For 10 crystals of space group C2/m, the question is which one has an effective hole mass of 0.533 mₑ, give or take 0.030 mₑ. The effective hole mass of each candidate is calculated in turn with WC in FLEUR MaX-R8.1. All structures were first relaxed with PBEsol, and these relaxed structures were used here.

For each candidate, the band gap is already known from earlier calculations:

\begin{tabular}{lr}
\hline
candidate & band gap (eV) \\
\hline
SrCaMg4Sb4 & 0.808 \\
K2MgHfO4 & 3.718 \\
Sc2Al3GaN6 & 1.667 \\
YScAl2N4 & 0.687 \\
Sc6AlInN8 & 0.528 \\
Zn3Si2GeN6 & 1.543 \\
RbK5I6 & 3.897 \\
YSc2InN4 & 0.884 \\
GaAlN2 & 1.863 \\
Sc6GaInN8 & 0.586 \\
\hline
\end{tabular}

Within crystals of space group C2/m, earlier results point to a larger effective hole mass for those with a larger band gap, in most cases. This serves as a guide in the search.

A first calculation for K2MgHfO4 yields an effective hole mass of 2.022 mₑ. That is too high, so a crystal with a smaller band gap comes next: Sc6AlInN8, with 0.528 eV. It gives 0.359 mₑ. A linear estimate from the last two results gives a band gap of about 0.862 eV. With 0.884 eV, YSc2InN4 is the closest of the remaining crystals, and it yields 0.561 mₑ. YSc2InN4 meets the target with 0.561 mₑ, close enough to 0.533 mₑ, after three runs.